This section looks for an effective hole mass of 0.36 mₑ among 9 crystals that contain arsenic, with a tolerance of 0.02 mₑ. Calculations use WC in GPAW 26.7.0 and are done one by one. The crystal structures were relaxed beforehand with PBEsol.

The band gap of each candidate is known from earlier calculations:

| candidate | structure | band gap (eV) |
|---|---|---|
| Al2InSb2As | Cm | 0.5 |
| Al3Ga2BAs6 | P31m | 0.6 |
| Ga5AsP4 | I-4 | 1.4 |
| Ga2AsCl | Pmn2_1 | 0.9 |
| VPb2AsO6 | Amm2 | 1.1 |
| Al2Ga3AsP4 | Cm | 1.3 |
| B4Sb2AsP | I-42m | 0.7 |
| In5AsP4 | I-4 | 0.3 |
| Al2GaAs3 | P3m1 | 1.1 |

Among crystals that contain arsenic, earlier results link a larger band gap to a larger effective hole mass in most cases. We use this to choose.

The first candidate is Ga2AsCl. Its effective hole mass comes out at 0.62 mₑ.

To bring the value down, a crystal with a smaller band gap is chosen. This is In5AsP4 (0.3 eV), which gives 0.07 mₑ.

Linear estimate: a band gap of about 0.6 eV. Nearest candidate left: Al3Ga2BAs6, with 0.6 eV. Result: 0.18 mₑ.

The value is below the target, so we pick a larger band gap. B4Sb2AsP has 0.7 eV and gives 0.24 mₑ.

The search ends without a match. Based on the results so far and the search rule, the wanted crystal should have a band gap between 0.7 eV and 0.9 eV. No untried candidate falls in that range. The closest result was for B4Sb2AsP, at 0.24 mₑ.